Using LDA in Quantum ESPRESSO 7.5, I searched for the share of Ag replaced by Cu at which ScAg (CsCl type) has a mean nearest-neighbour distance of 2.7400 Å, within 0.0070 Å. Keep in mind that calculations could only be done for 0, 25, 50, 75 and 100 %.

The first run, at 25 %, gives 2.8579 Å. Since the value is too high and a single point gives no direction, I tried 50 % next, which gives 2.8236 Å. Right direction, not far enough. Going further to 75 % gives 2.7852 Å. That moved the right way but not far enough, so the next run is at 100 %, further on. It gives 2.7418 Å. Close enough: the result is within tolerance, and four runs were needed in total.